NiCu5Sn2 (Pmm2): which strain along [010] under uniaxial stress gave the mean nearest-neighbour distance we were after

The question was at which strain along [010] under uniaxial stress the mean nearest-neighbour distance of NiCu5Sn2 (Pmm2) would reach 2.6224 Å, within 0.0003 Å, and we answered it with SevenNet-0 calculations in SevenNet. Only the settings -1.6, -0.8, 0, +0.8 and +1.6 % are admissible for the calculations.

At 0 %, the starting point, the calculation gave 2.6230 Å.

At this point the value was too high. We knew that stretching a crystal usually moves its atoms apart, so we moved to −0.8 %, which gave 2.6214 Å. No available setting gave a result within the tolerance of the target. The two neighbours −0.8 % and 0 % straddled 2.6224 Å, and 0 % was the closer of them, with 2.6230 Å. A straight line through both results crossed the target near −0.30 %.